We look for a density of 8.568 g/cm³, within 0.300 g/cm³, among 11 crystals of space group P4mm. One crystal is calculated at a time. The method is PBEsol, and the program is VASP 6.6.1. The mean atomic mass is already known for each candidate. It is listed below.

```
candidate   mean atomic mass (u)
YAlInN3                     45.5
Na4Mn4As3P                  47.3
ZrNbPb2O6                   69.5
Mn3Ir3Sn2                  122.4
CoNi4Pd2Pt                  87.7
TiAlIrRu                    92.0
SrHfSe3                    100.6
YMg2PC                      36.1
Mn2Ag2SbAs                  87.0
Hf2Si2PI                    95.2
CrAlW2N2                    79.1
```

The choice of candidate relies on earlier results for crystals of space group P4mm. In those results, the density is mostly higher where the mean atomic mass is higher. The search starts with YAlInN3. The result is 6.253 g/cm³. The last result is too low. A higher mean atomic mass should help, so ZrNbPb2O6 (69.5 u) is calculated. It gives 8.319 g/cm³. This matches the target of 8.568 g/cm³ within the tolerance. The search ends with this crystal.